## The pressure that gives Cs2LiLaCl6 (Fm-3m) a chosen lattice parameter a

The task is to find the pressure that brings the lattice parameter a of Cs2LiLaCl6 (Fm-3m) to 10.33 Å, within 0.03 Å. Each run uses PBE in Quantum ESPRESSO. Only the settings 0, 1, 2, 3 and 4 GPa are available for this search.

Starting at 0 GPa, the calculation gives 10.85 Å. The value so far is too high. Since pressure usually shortens the lattice parameters, the search moves to 1 GPa, which gives 10.67 Å. A straight line through the last two runs reaches the target at about 2.9 GPa. The nearest available setting is 3 GPa, and it gives 10.42 Å. A straight line through the two latest results meets the target near 3.7 GPa. The closest available setting is 4 GPa, which gives 10.33 Å. The run at 4 GPa meets the target of 10.33 Å with 10.33 Å, after four runs in all.